Here's the question: at which biaxial strain in the (110) plane does the mean nearest-neighbour distance of NaMnAs (P4/nmm) reach 2.6540 Å, to within 0.0020 Å? We answer it with PBEsol calculations in Quantum ESPRESSO. Before guessing, remember that the setting can only be -2.4, -1.2, 0, +1.2 and +2.4 %, because those are the runs we are able to do.

We start at 0 % and get 2.6713 Å. With the value too high, and given that stretching a crystal usually moves its atoms apart, the next setting to try is -1.2 %. It gives 2.6532 Å. That is within the tolerance, so we stop.